I looked for the pressure at which Cs2AgBiBr6 (Fm-3m) has a mean nearest-neighbour distance of 2.9838 Å, within 0.0090 Å. The runs used MS2 in VASP. We can only run it at 0, 1.5, 3 and 6 GPa.

I began with a run at 0 GPa. It came out at 3.0491 Å. The value so far is too high. We know that pressure usually brings the atoms closer together. So I tried 3 GPa next. It gives 2.9398 Å. Drawing a straight line through the last two points gives about 1.8 GPa. The closest I could run was 1.5 GPa, which gave 2.9865 Å. This lies within the tolerance of the target. The search took three runs.

All runs are in the table below, first to last.

| pressure (GPa) | mean nearest-neighbour distance (Å) |
|---|---|
| 0 | 3.0491 |
| 3 | 2.9398 |
| 1.5 | 2.9865 |